## Finding the pressure that gives AgPbAs (P4_2/mmc) a chosen mean nearest-neighbour distance

We look for the pressure at which the mean nearest-neighbour distance of AgPbAs (P4_2/mmc) reaches 2.6058 Å within 0.0030 Å, and answer this with PBEsol calculations in VASP. Only the settings 0, 1.5, 3 and 6 GPa are open to calculation.

The search begins at 0 GPa, where the result is 2.6237 Å. The current result is too high. It is known that pressure usually brings the atoms closer together. The search accordingly steps to 1.5 GPa, where the value becomes 2.6068 Å. The result meets the target within the tolerance, and the search stops after two runs.